This section determines the biaxial strain in the (0001) plane at which WMoSe2S2 (P3m1) has a volume per atom of 19.526 Å³, to within 0.040 Å³, using PET-MAD-S 1.6+D3(BJ) calculations in UPET 0.3.1. I could run the calculations only at the following settings: -0.75, 0, +0.75 and +1.5 %.

The first run, at 0 %, gave 19.287 Å³. The last result was too low, and because stretching a crystal usually gives it more volume, the following run used +0.75 %. It returned 19.540 Å³. This falls within the tolerance, and the search was complete.